At which biaxial strain in the (001) plane does the mean nearest-neighbour distance of Ge (diamond) reach 2.474 Å, within 0.002 Å? This question is answered by calculations with PBE in CP2K 2026.2. Each run must use one of the following settings: -3.6, -2.4, -1.2 and 0 %.

A first calculation is made at -3.6 %. The result is 2.461 Å.

The value obtained so far is too low. Since stretching a crystal usually moves its atoms apart, the next run uses -2.4 %, which gives 2.473 Å.

This agrees with the target of 2.474 Å within the tolerance, which concludes the search after two runs.